For 11 crystals that contain silicon, the aim is to find one with a minimum direct gap of 3.02 eV (tolerance 0.20 eV). The minimum direct gap was obtained one candidate at a time, using PBEsol in the unnamed code. The following table lists the previously calculated formation energy of each candidate.

| candidate | structure | formation energy (eV/atom) |
|---|---|---|
| Zn2SiSnP4 | I-4 | -0.2474 |
| GeSiC2 | P3m1 | 0.0637 |
| ZnSiO3 | Ibam | -2.2784 |
| Si3CO8 | C2 | -2.3472 |
| Zr3Si3N8 | P-6 | -1.1674 |
| ZrSiGe2O8 | Cmm2 | -2.3146 |
| SiGe | zinc blende | 0.0160 |
| K2SiF6 | Fm-3m | -3.1933 |
| Si5Ge6Pb | C2 | 0.0913 |
| ZrHfSi2O8 | C2/m | -2.9578 |
| HfSiO4 | P2 | -3.0331 |

For crystals that contain silicon, earlier results show that a higher formation energy mostly goes with a smaller minimum direct gap. This was used to guide the choice.

Starting with Zn2SiSnP4, a value of 1.40 eV is found. Too low a value is obtained, so the search moves to a lower formation energy. ZnSiO3, at -2.2784 eV/atom, gives 3.58 eV. The value is too high. A candidate with a higher formation energy, Zr3Si3N8 at -1.1674 eV/atom, was calculated next and yields 2.07 eV. No crystal meeting the criterion was identified in three runs. The required formation energy is estimated to lie between -2.2784 eV/atom and -1.1674 eV/atom, judging from the results obtained and the rule followed in the search. None of the candidates not yet computed has a value in that range. The best result was recorded for ZnSiO3: 3.58 eV.